# Which of the crystals of three elements has the band gap we are after

Here is the search for a band gap of 1.2 eV, within 0.1 eV, among 12 crystals of three elements. Each candidate was calculated in turn with mBJ in VASP. Relaxation of the structures was done earlier, with PBE+D3(BJ). For guidance I had the mean atomic mass of all candidates already, as in this table.

\begin{tabular}{lrr}
\hline
candidate & structure & mean atomic mass (u) \\
\hline
GeSn3Se8 & P2/m & 88 \\
W3MoS8 & Pmm2 & 75 \\
In2TeSe & R3m & 109 \\
Ga2TeSe & R3m & 87 \\
ZnSnO2 & Imma & 54 \\
CdSnO2 & P2\_1/m & 66 \\
MgZrO3 & P4mm & 33 \\
WMoS4 & R3m & 68 \\
GeSn3Se8 & P-3m1 & 88 \\
Ge2CO2 & I-4m2 & 38 \\
WMoS4 & P-6m2 & 68 \\
WMoSe4 & P-6m2 & 99 \\
\hline
\end{tabular}

The guide here was a trend from earlier results for crystals of three elements, in which a higher mean atomic mass mostly comes with a smaller band gap.

Starting with MgZrO3, I got a band gap of 4.8 eV. That is too high, so the next candidate needed a higher mean atomic mass: WMoSe4, with 99 u. It gave 0.9 eV. That is too low, so the next candidate needed a lower mean atomic mass: GeSn3Se8 (P2/m), with 88 u. It gave 0.6 eV. Against the rule of thumb, GeSn3Se8 (P2/m) took the result further from the target, which shows that the mean atomic mass isn't all that matters. Since the result was too low, I moved to a crystal with a lower mean atomic mass, W3MoS8 (75 u), and got 1.0 eV. Too low, so I picked WMoS4 (R3m), whose mean atomic mass of 68 u is lower. Its result was 0.9 eV. With WMoS4 (R3m), the value went the wrong way despite the rule of thumb. The mean atomic mass evidently isn't the whole story. With the result too low, CdSnO2 came next because of its lower mean atomic mass (66 u). It gave 1.1 eV. Since this is within the tolerance, this crystal is the answer, found after six runs.